Finding the biaxial strain in the (001) plane that gives Mn2Fe3Ni5 (P2/m) the wanted net spin moment per atom

To find out at which biaxial strain in the (001) plane the net spin moment per atom of Mn2Fe3Ni5 (P2/m) equals 1.82 μB within 0.01 μB, a series of PBE runs was made in Quantum ESPRESSO 7.5. The available runs cover -3, -1.5, 0, +1.5 and +3 %, and nothing in between or beyond.

At -3 %, the first result is 1.56 μB. At the end of the range, the first run gave a value that is too low. That leaves settings on one side only. Next is -1.5 %, which gives 1.79 μB. The direction was right, the distance not yet. The next run, at 0 %, gives 1.82 μB. That meets the target: at 0 % the value is 1.82 μB, after three runs.